# Choosing among crystals of space group Pm-3m by effective electron mass

The task is to find, among 8 crystals of space group Pm-3m, a crystal whose effective electron mass is 0.244 mₑ. A deviation of 0.020 mₑ is allowed. The calculations use PBEsol in ABINIT 10.8.3, one crystal after another.

We already know the band gap of every candidate from earlier calculations. The values are as follows.

| candidate | band gap (eV) |
|---|---|
| Ca3BiCl3 | 1.7 |
| Mg3SbH3 | 1.4 |
| Ca3PF3 | 2.2 |
| Ca3PCl3 | 1.7 |
| Ca3PH3 | 2.2 |
| Mg3AsH3 | 1.9 |
| Mg3H3N | 3.2 |
| Ca3AsCl3 | 1.7 |

Among crystals of space group Pm-3m, a larger band gap mostly goes with a larger effective electron mass. This is known from earlier results, and it guides our choice.

First we calculate Ca3PF3. This gives 0.632 mₑ.

This is too high. So we pick a crystal with a smaller band gap: Ca3BiCl3, with 1.7 eV. It gives 0.422 mₑ.

The result lies above the target. So we turn to Mg3SbH3, which has a smaller band gap of 1.4 eV. Its value is 0.231 mₑ.

This is the crystal sought. We found it after three runs.